Among 12 crystals of space group R3m, a crystal with a net spin moment per atom of 0.52 μB is sought, with a tolerance of 0.07 μB. Each candidate is calculated in turn, using r2SCAN in VASP. The geometries used here come from an earlier relaxation with PBE. Earlier calculations provide the density of states near the Fermi level of the candidates. The following table summarises them.

```
candidate  DOS within 0.2 eV of the Fermi level (states/eV per atom)
FeAgSO                                                          0.69
Co2Cu2Ag                                                        0.55
AlCoAg                                                          0.31
CdNiS2                                                          0.43
Fe2CoPt                                                         0.53
Ta3VCrC5                                                        0.32
Mn2PBr                                                          0.55
Fe2CoNi                                                         0.91
Fe3Ni3Pt                                                        0.85
AgRuSO                                                          0.43
NbCrCN                                                          0.18
Fe3GeSn                                                         0.60
```

Among crystals of space group R3m, a higher density of states near the Fermi level mostly goes with a larger net spin moment per atom, as earlier results show. The search uses this to choose the next candidate.

Fe2CoNi is calculated first. The result is 2.01 μB.

Since the result is too high, Fe2CoPt is chosen next for its lower density of states near the Fermi level of 0.53 states/eV per atom. It yields 2.01 μB.

Since the result lies above the target, a crystal with a lower density of states near the Fermi level is taken next: NbCrCN, at 0.18 states/eV per atom, which gives 0.50 μB.

The result meets the target of 0.52 μB within the tolerance. This crystal is the one sought, and the search ends after three runs.